Determination of the volume per atom at which Hf (diamond) attains a specified pressure

A value of the volume per atom is sought for which Hf (diamond) has a pressure of −3.3 GPa, within 0.3 GPa. The pressure is calculated with revPBE using VASP. No settings other than 33.458, 36.367, 37.822 and 40.731 Å³ are available for runs.

The search is begun at 36.367 Å³, where −0.2 GPa is found. So far the value is too high. It is known that a smaller volume means a higher pressure, and the search is therefore moved to 40.731 Å³, where −3.1 GPa results. With this result inside the tolerance, the search is complete after two runs.